Calculations with PBE in CP2K 2026.2 are used to find a thickness of a film with (11-20) faces for WC (WC type). At that setting, the density of states near the Fermi level should equal 0.59 states/eV per atom within 0.01 states/eV per atom. Runs are possible at 5.8, 7.3, 8.8 and 10.2 Å, and at no other setting.

A first calculation at 8.8 Å yields 0.39 states/eV per atom. So far the value is too low. To learn which way to go, we calculate at 7.3 Å as well. This gives 0.40 states/eV per atom. This moved toward the target but stopped short. A run further along, at 5.8 Å, gives 0.59 states/eV per atom. The target of 0.59 states/eV per atom is thus met. The search required three runs.

For reference, the runs are listed below in the order in which they were made.

| thickness (Å) | DOS within 0.2 eV of the Fermi level (states/eV per atom) |
|---|---|
| 8.8 | 0.39 |
| 7.3 | 0.40 |
| 5.8 | 0.59 |